Among 14 crystals that contain magnesium, we look for a formation energy of -2.59 eV/atom, within 0.10 eV/atom. Calculations with PBE in GPAW handle one candidate at a time.

For each candidate, the mean nearest-neighbour distance comes from earlier calculations. They are listed below.

```
candidate            mean nearest-neighbour distance (Å)
MgPbSe2 (R-3m)                                     2.874
KLaMgWO6 (F-43m)                                   2.118
MgO (P4_2/mnm)                                     1.972
MgHg3Ge2Se8 (C2)                                   2.492
MgSi2SnO7 (C2)                                     1.724
MgCd3Te4 (Cm)                                      2.839
Mg2ZnSnO4 (P4/mmm)                                 2.285
MgZnCd8Se10 (Pm)                                   2.627
MgSnO3 (R3m)                                       2.008
Mg2AgGe (F-43m)                                    2.940
MgZn3O4 (Pm-3m)                                    2.155
LiMg2Sc3In2 (P-4m2)                                3.025
MgMnF4 (Cmmm)                                      2.045
MgPb (R-3m)                                        3.186
```

In earlier results for crystals that contain magnesium, those with a larger mean nearest-neighbour distance mostly had a higher formation energy. This rule shapes which candidate comes next.

We start with MgMnF4. The calculation gives -2.89 eV/atom.

This is below the target. A candidate with a larger mean nearest-neighbour distance should help, and MgZn3O4 has one, at 2.155 Å. Its result is -1.63 eV/atom.

Following a straight line through the last two points leads to a mean nearest-neighbour distance of about 2.071 Å. Among the remaining crystals, KLaMgWO6 is closest, at 2.118 Å. It yields -2.59 eV/atom.

The result falls within the tolerance. This is the crystal the search set out to find.